This search looks for the strain along [100] under uniaxial stress at which the density of Ta2NbVO10 (Pm) comes to 5.830 g/cm³, to within 0.006 g/cm³. r2SCAN calculations, run in VASP. Runs are possible only at 0, +1, +2 and +3 %.

First run at +2 % gives 5.796 g/cm³. As stretching a crystal usually lowers its density, a value that is too low calls for a step toward +1 %. That run gives 5.833 g/cm³. This result is close enough to 5.830 g/cm³, and the search ends. For exactly 5.830 g/cm³, interpolation gives about +1.08 %.